The aim here is to find the biaxial strain in the (010) plane at which TaNbAsP (Imm2) has a volume per atom of 16.00 Å³, within 0.04 Å³. The volume per atom was calculated with PBEsol in GPAW 26.7.0. Only the settings -3.6, -2.4, -1.2 and 0 % are accessible in these calculations.

The first run, at -1.2 %, gives 16.09 Å³. Our value is too high. We know that stretching a crystal usually gives it more volume, so the next setting to try is -2.4 %, and it yields 15.88 Å³. None of the settings reaches the target of 16.00 Å³ within the tolerance. It lies between the results for the neighbours -2.4 % and -1.2 %. Of these, -1.2 % is closer, giving 16.09 Å³, and a straight line between the two results reaches the target at about -1.7 %.